Target: a maximum zone-centre phonon frequency without LO shift of 321.35 cm⁻¹, within 9.00 cm⁻¹. Candidates: 13 crystals that contain sulfur. Each is calculated in turn with MACE-MPA-0+D3(BJ), using MACE.

Each candidate's bulk modulus, as found in earlier calculations, is given in the table.

```
candidate          bulk modulus (GPa)
Mo4SeS7 (Cm)                    81.97
Ge2SeS3 (P3m1)                  47.58
ZrTiSe2S2 (P3m1)                44.11
Hf3Se5S (P31m)                  35.53
Hf3Se2S4 (Cm)                   38.77
Mg3Zn2CdS6 (P3m1)               64.68
Cd3Hg3Se5S (P3m1)               45.60
TiPtS4 (P3m1)                   54.75
ZrHf2TiS8 (C2/m)                45.88
HfSn2S6 (C2/m)                  45.85
KSbS2 (R-3m)                    43.26
TiSn2Se3S3 (P3m1)               33.05
Zn2Be3Cd2S7 (R3m)               78.39
```

Since earlier results for crystals that contain sulfur mostly pair a higher bulk modulus with a higher maximum zone-centre phonon frequency without LO shift, the search is guided by the bulk modulus.

The search starts with ZrHf2TiS8, which gives 338.92 cm⁻¹. Too high, so next a crystal with a lower bulk modulus: KSbS2, at 43.26 GPa. It gives 233.89 cm⁻¹. Since the value is too low, the next candidate has a higher bulk modulus: HfSn2S6, with 45.85 GPa. Result: 336.00 cm⁻¹. The value exceeds the target, so the choice moves to a lower bulk modulus. ZrTiSe2S2 (44.11 GPa) gives 324.35 cm⁻¹. This is the crystal sought, and the search stops here after four runs.